## Which of the elemental crystals has the maximum zone-centre phonon frequency without LO shift I need

Which of these 11 elemental crystals has a maximum zone-centre phonon frequency without LO shift of 1391.7 cm⁻¹, within 50.0 cm⁻¹? I calculated the maximum zone-centre phonon frequency without LO shift with GFN1-xTB in tblite 0.8.0, one candidate at a time.

Earlier calculations already give the mean nearest-neighbour distance for all candidates. Here they are:

| candidate | mean nearest-neighbour distance (Å) |
|---|---|
| C (Cmcm) | 1.517 |
| Ru (hcp) | 2.687 |
| C (Fmmm) | 1.419 |
| Sn (P6_3/mmc) | 2.813 |
| Ti (P6/mmm) | 2.760 |
| Pd (P6_3/mmc) | 2.800 |
| Ir (hcp) | 2.757 |
| C (R-3m) | 1.419 |
| Ge (P4_32_12) | 2.506 |
| Pd (hcp) | 2.762 |
| Ge (diamond) | 2.511 |

For elemental crystals, earlier results point to a pattern: a larger mean nearest-neighbour distance usually comes with a lower maximum zone-centre phonon frequency without LO shift. That is what I went by here.

I started with Sn, which gives 220.6 cm⁻¹.

That is too low, so next is a crystal with a smaller mean nearest-neighbour distance: C (Cmcm), with 1.517 Å. It gives 1379.1 cm⁻¹.

That is close enough to 1391.7 cm⁻¹, so the search ends with this crystal.